## Selecting among films that contain gallium a crystal with a chosen ionisation energy

Here we search 9 films that contain gallium for one with an ionisation energy of 5.3 eV, accepting a deviation of 0.1 eV. The calculations, made one candidate at a time, use r2SCAN+D3(BJ) in the unnamed plane-wave code. These calculations start from crystal structures that had been relaxed with r2SCAN. The table below lists the band gap of each candidate, as known from earlier calculations.

\begin{tabular}{lrrr}
\hline
candidate & crystal structure & film & band gap (eV) \\
\hline
AlGaIn2Sb4(010) & Cm & 4.5 Å & 1.383 \\
GaIn5N6(10-10) & P31m & 10.4 Å & 0.634 \\
ScGa3C3(11-20) & P-6m2 & 8.6 Å & 0.555 \\
AlGa3P2N2(010) & Cm & 3.5 Å & 2.845 \\
Ga2O3(001) & C2/m & 5.6 Å & 2.048 \\
Al2Ga2GeO8(001) & C2/m & 15.2 Å & 2.151 \\
Sr2GaSbO6(100) & I4/m & 8.3 Å & 1.715 \\
Ga3InSb2As2(11-20) & P3m1 & 10.7 Å & 0.890 \\
LuGaO3(11-20) & R3c & 10.8 Å & 3.367 \\
\hline
\end{tabular}

For films that contain gallium, earlier results suggest a simple rule: where the band gap is larger, the ionisation energy is mostly higher as well. We let this rule guide the search.

The first candidate is Al2Ga2GeO8(001), with a calculated ionisation energy of 7.0 eV.

This is too high, so we next choose a crystal with a smaller band gap: GaIn5N6(10-10), whose band gap is 0.634 eV. It gives 5.3 eV.

This crystal therefore meets the target of 5.3 eV, and the search is complete. It took two runs.